The question here is at which biaxial strain in its plane the film height of Sb2S3 (single layer) reaches 4.75 Å, within 0.01 Å. Calculations with PET-OMAD-S in UPET 0.3.1 are used to answer it. The available settings are limited to 0, +0.75, +1.5 and +2.25 %, and no runs are possible between or beyond them.

At +1.5 %, the first calculation gives 4.68 Å. Since the result is too low and the direction is not known from a single run, we try +0.75 %. This gives 4.75 Å. This meets the tolerance, and no further runs are needed.